### A target band gap among crystals of three elements

Which of 15 crystals of three elements has a band gap of 6.31 eV, within 0.20 eV? I calculate the band gap with HSE06@PBE in GPAW, one candidate at a time. The geometries were fixed in advance by a relaxation with LDA, and these calculations used them as they were. For every candidate I already know the mean atomic mass, as the following table shows.

```
candidate,structure,mean atomic mass (u)
YAl3O6,R3,27
Ga5As4P,I-4,68
ZrHfSe4,P-4m2,98
Ag2BrCl,R-3m,83
Al2SbAs,Pmn2_1,63
SrZrO3,Amm2,45
Cd3Te2Se,P3m1,112
NbAlO4,P-4m2,31
ZrHfO4,P-4m2,56
K2BrCl,R-3m,48
Rb4BrCl3,Pmmm,66
BaZrO3,cubic perovskite,55
Zr3Si5C8,P-4,32
Li7TaO6,R3,23
NaTlF4,R-3m,51
```

Earlier results on crystals of three elements link a higher mean atomic mass to a smaller band gap in most cases, and I rely on that when picking candidates. My first calculation is for NbAlO4, and it gives 4.37 eV. Too low, so the next candidate should have a lower mean atomic mass. I pick Li7TaO6, with 23 u, which gives 6.49 eV. So this is the crystal the search was after, and I stop here.